The aim here is to find, among 9 crystals of space group P31m, one with a formation energy of -0.89 eV/atom to within 0.03 eV/atom. Each candidate gets its own WC calculation in SIESTA, one after the other. Earlier calculations already give the mean nearest-neighbour distance of each candidate, listed below.

```
candidate,mean nearest-neighbour distance (Å)
AlGa3In2N6,1.9591
Zn6Te3Se2S,2.4361
MgZn2Si3N6,1.7870
Al2Ga3InN6,1.9383
ZnCd5Te6,2.7254
AlIn5N6,2.0551
ScIn5N6,2.1393
In6SbAs2P3,2.6017
Al5GaN6,1.9013
```

Previous calculations on crystals of space group P31m show a pattern: where the mean nearest-neighbour distance is larger, the formation energy is mostly higher as well. This steers our choice.

First up is ZnCd5Te6, with a formation energy of -0.25 eV/atom.

Too high. Going to a smaller mean nearest-neighbour distance, we tried ScIn5N6 (2.1393 Å) and got -0.44 eV/atom.

To bring the value down to the target, we chose a crystal with a smaller mean nearest-neighbour distance, namely MgZn2Si3N6 at 1.7870 Å. The result is -0.87 eV/atom.

This crystal meets the target of -0.89 eV/atom, which completes the search.